Among 12 films that contain sulfur, we search for one whose minimum direct gap is 2.850 eV within 0.060 eV. The candidates are calculated one by one with PBEsol, using Quantum ESPRESSO.

For each candidate, the mean nearest-neighbour distance from earlier calculations is listed here.

| candidate | crystal structure | film | mean nearest-neighbour distance (Å) |
|---|---|---|---|
| MgS(110) | rock salt | 7.3 Å | 2.453 |
| Pb4SeS3(11-20) | R-3m | 8.4 Å | 2.740 |
| Pb2SeS(11-20) | P3m1 | 5.0 Å | 2.731 |
| BeCdSeS(11-20) | R3m | 3.9 Å | 2.156 |
| Zn2BeS3(11-20) | P3m1 | 5.5 Å | 2.154 |
| CdZnS2(110) | I-42d | 6.0 Å | 2.315 |
| Hf2Ti2SO7(100) | – | 8 Å, S at the surface | 1.935 |
| Hg5Se2S3(11-20) | R3m | 4.2 Å | 2.474 |
| CuAgS(010) | Pnma | 5.9 Å | 2.236 |
| La2S2O(010) | Pnma | 6.1 Å | 2.485 |
| BaZrS3(100) | Pnma | 14.2 Å | 2.579 |
| MgZn3HgS5(11-20) | R3m | 3.9 Å | 2.267 |

In films that contain sulfur, as earlier results show, the minimum direct gap mostly decreases as the mean nearest-neighbour distance becomes larger. This served as our guide in the search.

We start with Hg5Se2S3(11-20), which gives 1.257 eV.

Too low, so we move to a smaller mean nearest-neighbour distance. The candidate Zn2BeS3(11-20) has 2.154 Å and gives 2.558 eV.

To bring the value up, we take Hf2Ti2SO7(100), which has a smaller mean nearest-neighbour distance (1.935 Å). This gives 2.861 eV.

This is the crystal we were looking for, so the search ends here.